For Si3N4 (Fd-3m), a lattice parameter a of 7.964 Å is wanted, with a tolerance of 0.008 Å. The pressure is changed from run to run, and the lattice parameter a is calculated each time with GFN1-xTB in tblite. Runs are restricted to a fixed set of settings, namely 0, 4, 8 and 16 GPa.

At 8 GPa, the first run gives 7.882 Å. So far the result is too low. It is known that pressure usually shortens the lattice parameters. Accordingly, 0 GPa is tried next, and 7.963 Å is obtained. The required accuracy has been reached, and the search is finished with two runs.